Finding the pressure that gives FeS2 (Pa-3) a chosen minimum direct gap

Which pressure gives FeS2 (Pa-3) a minimum direct gap of 1.43 eV? A deviation of up to 0.01 eV is accepted. The minimum direct gap is calculated with GLLB-SC in GPAW. The geometries come from an earlier relaxation with PBEsol. Runs are possible only at 0, 5, 10, 15 and 20 GPa.

We start at 15 GPa and get 1.46 eV.

The value is too high. One run cannot tell the direction. We try 20 GPa next and get 1.43 eV. That is within the tolerance, so no further run is needed. Total: two runs.